# Finding a crystal with a wanted electron affinity among films with (100) faces that contain sulfur

The question was which of 10 films with (100) faces that contain sulfur has an electron affinity of 3.97 eV, within 0.07 eV. The electron affinity had to be calculated with PBE in the unnamed code for one candidate at a time.

For each candidate, the mean nearest-neighbour distance has been calculated previously and is given in the following table.

| candidate | crystal structure | film | mean nearest-neighbour distance (Å) |
|---|---|---|---|
| Si2SO3(100) | – | 8 Å, S at the surface | 1.8293 |
| Ag2S(100) | Cmcm | 9.2 Å | 2.4220 |
| Ga2TeS2(100) | I4_1md | 7.2 Å | 2.4147 |
| NaLuSeS(100) | I4_1md | 11.2 Å | 2.7066 |
| SnPb4S5(100) | I4/mmm | 8.5 Å | 2.7370 |
| ZnHg2TeS2(100) | Imm2 | 4.3 Å | 2.4142 |
| CdSO4(100) | Pmn2_1 | 16.4 Å | 1.6215 |
| Mg5TeSe3S(100) | Imm2 | 4.3 Å | 2.4923 |
| CuAsS(100) | Pnma | 5.7 Å | 2.2426 |
| Sr3Ca3Ti6S4O14(100) | – | 8 Å, S at the surface | 2.0800 |

Among films with (100) faces that contain sulfur, a larger mean nearest-neighbour distance has mostly gone together with a smaller electron affinity in earlier results, and this guided the search.

1. Starting with CuAsS(100), I obtained an electron affinity of 4.29 eV.
2. The result being too high, the next candidate was ZnHg2TeS2(100), which has a larger mean nearest-neighbour distance (2.4142 Å). It gave 3.93 eV.

This is the crystal I was looking for, so the search ends here.